Picking a crystal from crystals that contain barium by its mean nearest-neighbour distance

Goal: find which of 11 crystals that contain barium comes to a mean nearest-neighbour distance of 2.8263 Å, within 0.0300 Å. I ran PBEsol in VASP 6.6.1, one candidate after another. Known mean atomic mass of the candidates:

| candidate | structure | mean atomic mass (u) |
|---|---|---|
| BaSrZr2O6 | I-42m | 50.3 |
| BaNaAs | P-6m2 | 78.4 |
| BaNb2PbO6 | P4mm | 62.6 |
| Ba3Y2O6 | I4/mmm | 62.3 |
| BaSrFe4P3Br3 | Amm2 | 65.1 |
| Ba3SrSi8 | R32 | 60.4 |
| BaSrCaReS6 | I-4 | 64.4 |
| BaSnNCl | R3m | 76.4 |
| BaSi2 | Pnma | 64.5 |
| Ba3SrCa2O6 | P-62m | 56.3 |
| Ba2LiAlO4 | P4/mmm | 46.6 |

For crystals that contain barium, earlier results point to a pattern: a higher mean atomic mass usually comes with a larger mean nearest-neighbour distance. That is what I went by here.

1. First candidate: BaNaAs, with 3.0498 Å.
2. Since the result is above the target, I picked BaSrFe4P3Br3, with a lower mean atomic mass of 65.1 u. Its result is 2.4489 Å.
3. A straight line through the last two results puts the target at a mean atomic mass of about 73.5 u. The nearest candidate left is BaSnNCl (76.4 u), and it gives 2.7016 Å.

After three runs, the search ends without a match. Going by the results so far and the rule I used to pick candidates, the crystal I am after should have a mean atomic mass between 76.4 u and 78.4 u, but none of the untried candidates falls in that range. The closest I got was BaSnNCl, at 2.7016 Å.